We look for the biaxial strain in the (001) plane that brings the volume per atom of LuAu (CsCl type) to 21.4 Å³, with a tolerance of 0.1 Å³. The calculations use PBEsol as implemented in VASP. Runs are only possible at the following settings: -1.5, 0, +1.5 and +3 %.

At -1.5 %, the starting point, the result is 20.8 Å³.
It is well established that stretching a crystal usually gives it more volume. With the current value too low, the sensible next choice is 0 %, and it yields 21.1 Å³.
From a linear estimate based on the last two runs, the target lies at about +1.5 %. Running at +1.5 %, the nearest available setting, yields 21.4 Å³.
That is within the tolerance, so the search stops here.